**Finding the biaxial strain in the (100) plane that gives TiNbAl6 (C2/m) a chosen density**

At which biaxial strain in the (100) plane does the density of TiNbAl6 (C2/m) come to 3.82 g/cm³, within 0.01 g/cm³? This is answered with rev-vdW-DF2 in CP2K. Values can be obtained at -2, -1, 0, +1 and +2 %, but not in between.

The search starts at +1 %. This gives 3.88 g/cm³.

The next run uses +2 % and gives 3.82 g/cm³. This choice follows from the last result, which was too high, and from the fact that stretching a crystal usually lowers its density. This meets the target of 3.82 g/cm³ within the tolerance. The search is complete.